We seek, among 11 crystals of space group C2/c, one with a formation energy of −0.702 eV/atom (tolerance 0.090 eV/atom). Candidates are calculated one by one with PBE in CP2K 2026.2. For reference, earlier calculations provide the mean nearest-neighbour distance of every candidate:

```
candidate  mean nearest-neighbour distance (Å)
BaCuAgO2                                  2.06
Ta3WC4                                    2.20
ScAuO3                                    2.04
AlCuSi2O6                                 1.67
LiNbSe3                                   2.59
HfTaVC3                                   2.17
CaAl4O7                                   1.81
NaGaSi2O6                                 1.74
Li2ZrO3                                   2.09
LaTaO4                                    1.98
Al2Ge2O7                                  1.76
```

Earlier results for crystals of space group C2/c show that those with a larger mean nearest-neighbour distance mostly have a higher formation energy. This guides the choice.

Starting with LaTaO4, the calculated formation energy is −3.264 eV/atom. Below target, so the next candidate has a larger mean nearest-neighbour distance. This is LiNbSe3, at 2.59 Å, giving −0.753 eV/atom. This is the crystal we were looking for, so the search ends here.